### Finding the thickness of a film with (100) faces that gives NbSiAs (P4/nmm) a chosen surface energy

Aim: find the thickness of a film with (100) faces at which NbSiAs (P4/nmm) has a surface energy of 1.95 J/m², within 0.01 J/m². Method: PBE, run in GPAW 26.7.0. Calculations are limited to 5.3, 7, 8.8 and 10.5 Å.

The first run, at 8.8 Å, gives 1.86 J/m². The value is below the target. With only one run the direction is unclear, so 10.5 Å is tried next, giving 1.85 J/m². The last step went the wrong way. Next is 5.3 Å, on the other side, which gives 1.95 J/m². This is close enough: 1.95 J/m² at 5.3 Å. Three runs were needed.